Calculations with PET-OMAD-S, performed in UPET for one candidate at a time, are used to find which of 10 crystals that contain silicon has a volume per atom of 14.8 Å³ to within 0.4 Å³. The candidates are listed below together with their mean atomic mass, which is known beforehand.

<table>
<tr><th>candidate</th><th>mean atomic mass (u)</th></tr>
<tr><td>SrGaSiH (P3m1)</td><td>46.61</td></tr>
<tr><td>Si3C5 (P3m1)</td><td>18.04</td></tr>
<tr><td>Si3Ge5 (P1)</td><td>55.93</td></tr>
<tr><td>Li6CrSiO8 (Pm)</td><td>15.61</td></tr>
<tr><td>W2MoSi6 (C2/m)</td><td>70.24</td></tr>
<tr><td>Zr2TiMoSi8 (Amm2)</td><td>45.91</td></tr>
<tr><td>HfVSiGe (Cm)</td><td>82.54</td></tr>
<tr><td>Na2MoSiO6 (R-3)</td><td>26.60</td></tr>
<tr><td>Ru2SiGe (P2_1)</td><td>75.71</td></tr>
<tr><td>Si2Ge5C (P3m1)</td><td>53.92</td></tr>
</table>

The choice of candidates is guided by earlier results for crystals that contain silicon, in which a higher mean atomic mass mostly accompanies a larger volume per atom. For Si3C5, the first candidate, the volume per atom comes out as 9.0 Å³. The value is below the target. A higher mean atomic mass is therefore sought, and Si2Ge5C (53.92 u) is calculated next, giving 19.1 Å³. According to a linear estimate based on the last two results, the target corresponds to a mean atomic mass of about 38.64 u. Zr2TiMoSi8, at 45.91 u, is the closest candidate remaining and gives 15.0 Å³. For Zr2TiMoSi8 the result is 15.0 Å³, sufficiently close to 14.8 Å³, and the search concludes after three runs.